This search targets a minimum direct gap of 4.663 eV (within 0.010 eV) for Si3N4 (I-43d), varying the biaxial strain in the (001) plane. All runs use r2SCAN in Quantum ESPRESSO 7.5. The crystal structures were relaxed beforehand with PBE. Runs can be performed at 0, +1, +2 and +3 %, but not at any intermediate setting.

Our first run is at +1 % and gives 4.754 eV.

Too high so far. To see which way to move, we add a run at +3 %, giving 4.569 eV.

The last two runs suggest, on a straight line, a setting of about +2.0 %. We use +2 % and get 4.668 eV.

That result meets the target of 4.663 eV within the tolerance, and we stop after three runs.

The runs are gathered in the table that follows, in the order they were performed.

```
strain (%)  minimum direct gap (eV)
1                             4.754
3                             4.569
2                             4.668
```